**The biaxial strain in the (0001) plane at which NiPd (P-3m1) reaches a target mean nearest-neighbour distance**

For NiPd (P-3m1), we search for the biaxial strain in the (0001) plane that gives a mean nearest-neighbour distance of 2.560 Å within 0.001 Å. The calculations use MEAM in LAMMPS. Calculations are possible at -3, -2, -1 and 0 % and at no intermediate or further settings.

We start at 0 % and obtain 2.575 Å.

So far the result is too high, and stretching a crystal usually moves its atoms apart. The search therefore continues with -2 % and obtains 2.560 Å.

This is close enough to the target of 2.560 Å, which ends the search after two runs.